Finding the pressure that gives Ba2ZrTiO6 (P4/mmm) the wanted lattice parameter c

I want to know at what pressure the lattice parameter c of Ba2ZrTiO6 (P4/mmm) comes to 8.0427 Å, within 0.0100 Å, and I determine this from CHGNet 0.3.0+D3(BJ) calculations run in the chgnet package. The settings open to me are 0, 4, 8, 12 and 16 GPa. Nothing in between can be run.

Starting point: 0 GPa, with a result of 8.1919 Å.

It is known that pressure usually shortens the lattice parameters. The value I have is too high, so I stepped to 8 GPa on the appropriate side and obtained 8.0829 Å.

The straight line through the last two results meets the target at about 11.0 GPa. At 12 GPa, the closest setting, the result is 8.0367 Å.

This value is acceptable, and I stopped the search.